### Setting the biaxial strain in the (001) plane to reach a wanted mean nearest-neighbour distance for LaAs (rock salt)

Here is a search problem. For LaAs (rock salt), at which biaxial strain in the (001) plane does the mean nearest-neighbour distance come to 2.9629 Å within 0.0050 Å? The runs use PBEsol in GPAW 26.7.0. The available settings are limited to -3, -2, -1 and 0 %.

Our first try is at −2 %, and it comes out at 2.9952 Å. So far the result is too high. Here it helps that stretching a crystal usually moves its atoms apart. Following that, we move to −3 %, which gives 2.9647 Å. This meets the target of 2.9629 Å within the tolerance, which took two runs in all.